For Al2TeC (R3m), the strain along [1-100] under uniaxial stress is sought at which the density equals 4.319 g/cm³ within 0.004 g/cm³. The search uses PBEsol as implemented in VASP. Calculations can be run only at the following settings: -3, -2, -1 and 0 %.

A first calculation at 0 % returns 4.235 g/cm³.

The value so far is too low. Since stretching a crystal usually lowers its density, the next setting lies on the side this indicates, and −2 % gives 4.287 g/cm³.

A straight line through the last two runs reaches the target at about −3.2 %. The nearest available setting is −3 %, which gives 4.316 g/cm³.

The target is reached to within tolerance, and the search ends.